This search looks for a Young's modulus of 145.37 GPa, within 10.00 GPa, among 8 crystals with the wurtzite structure that contain nitrogen. Each candidate is calculated in turn, using PBEsol in the unnamed plane-wave code. For each candidate, the mean nearest-neighbour distance is known from earlier calculations. The table shows these values.

```
candidate	mean nearest-neighbour distance (Å)
TaN	1.9653
WN	1.9863
BN	1.5591
AcN	2.5174
LaN	2.4209
AlN	1.8915
PaN	2.1856
GaN	1.9457
```

Earlier results for crystals with the wurtzite structure that contain nitrogen show that those with a larger mean nearest-neighbour distance mostly have a lower Young's modulus. This guides the choice.

Candidate 1 is AcN, with a result of 46.95 GPa. Below the target, so we move to a smaller mean nearest-neighbour distance. LaN has 2.4209 Å and gives 55.53 GPa. The result is below the target. Next is PaN, whose mean nearest-neighbour distance is smaller, at 2.1856 Å. It gives 116.68 GPa. By a straight line through the last two points, the target lies at a mean nearest-neighbour distance near 2.0752 Å. We pick WN, with 1.9863 Å. It gives 208.83 GPa. No crystal was found. The mean nearest-neighbour distance of the wanted crystal is expected to lie between 1.9863 Å and 2.1856 Å, given the results and the rule that guided the search. None of the remaining candidates falls there. The nearest value came from PaN: 116.68 GPa. The search used four runs in total.